Worked exercise: searching crystals of two elements for a given mean nearest-neighbour distance

Calculations with rev-vdW-DF2 in Quantum ESPRESSO, one candidate at a time, are used to find which of 11 crystals of two elements has a mean nearest-neighbour distance of 1.58 Å, within 0.06 Å. To guide the search, we use the mean atomic mass of each candidate, which is already available:

```
candidate	mean atomic mass (u)
TlCl (Cmcm)	119.9
NaI (rock salt)	74.9
BeSe (wurtzite)	44.0
PBr2 (P-1)	63.6
BSb (P6_3/mmc)	66.3
Sb8Se9 (R-3m)	99.1
BeCl2 (Ibam)	26.6
HS (wurtzite)	16.5
SnSe (NiAs type)	98.8
RuS2 (CdI2 type)	55.1
GeS (zinc blende)	52.3
```

Earlier calculations on crystals of two elements show that the mean nearest-neighbour distance mostly increases with the mean atomic mass. This rule, which we apply only to crystals of two elements, guides the choice. For the first candidate, Sb8Se9, we obtain a mean nearest-neighbour distance of 2.87 Å. We are above the target, so we move to BeCl2, with a lower mean atomic mass of 26.6 u. Its result is 2.04 Å. The result is above the target. The next candidate should have a lower mean atomic mass, so we take HS (16.5 u) and obtain 1.36 Å. At this point the search stops without a match. From the results so far and the rule that guided the search, the crystal we want should have a mean atomic mass between 16.5 u and 26.6 u, yet none of the untried candidates falls in that range. The closest result came from HS, with 1.36 Å.